Searching among crystals of space group P4/mmm that contain copper for a chosen density of states near the Fermi level

This search runs through 8 crystals of space group P4/mmm that contain copper, one calculation at a time, until one has a density of states near the Fermi level of 0.34 states/eV per atom, within 0.01 states/eV per atom. All calculations use WC in SIESTA. These calculations start from structures that had already been relaxed, using PBE rather than the method applied here. We already know the mean atomic mass of all candidates. The table lists it.

| candidate | mean atomic mass (u) |
|---|---|
| Al4CuRh | 45.7 |
| Al4CuPt | 61.1 |
| Al4CuAg | 46.6 |
| TaCo2Cu | 90.6 |
| BaGa4Cu3 | 75.9 |
| Fe2Ni5Cu3 | 59.6 |
| Al5Ni3Cu2 | 43.8 |
| Al4NiCu | 38.4 |

In earlier results for crystals of space group P4/mmm that contain copper, the mean atomic mass and the density of states near the Fermi level have mostly risen together, so that a higher mean atomic mass meant a higher density of states near the Fermi level. The search follows this trend. First in line is Al4CuPt, with a result of 0.37 states/eV per atom. This is too high, so the next candidate should have a lower mean atomic mass: Fe2Ni5Cu3, with 59.6 u. It gives 1.02 states/eV per atom. The rule of thumb does not hold for Fe2Ni5Cu3, whose result moved away from the target. Other things besides the mean atomic mass matter, so the search continues. To bring the value down toward the target, we take Al4NiCu, with a lower mean atomic mass of 38.4 u. Its result is 0.34 states/eV per atom. This is close enough to the target of 0.34 states/eV per atom, so this crystal is the one the search was looking for, found after three runs.